The minimum direct gap of crystals of space group Cm and the search for a target value

Which of 9 crystals of space group Cm has a minimum direct gap of 5.077 eV, within 0.100 eV? To answer this, we run HSE03 calculations in VASP, one candidate at a time. Before these calculations, we relax the crystal structures with r2SCAN.

For every candidate, the mean atomic mass is already known. The table shows these values.

| candidate | mean atomic mass (u) |
|---|---|
| Ga2PN | 46.1 |
| Al3BN4 | 18.5 |
| Ge2Sb2S5 | 61.0 |
| Sc2Ge2Te4S | 86.4 |
| Si7Ge9 | 53.1 |
| Al3InN4 | 31.5 |
| BaSrTi2O6 | 41.7 |
| YScIn2N4 | 52.4 |
| ZnHg3Se2S2 | 111.2 |

For crystals of space group Cm, earlier results link a higher mean atomic mass to a smaller minimum direct gap in most cases, and this guides the choice. Our first calculation treats Si7Ge9 and gives a minimum direct gap of 0.905 eV. With the result below the target, we turn to a lower mean atomic mass. The candidate Al3BN4 has a mean atomic mass of 18.5 u and gives 5.076 eV. The result falls within the tolerance, so this is the crystal the search is after.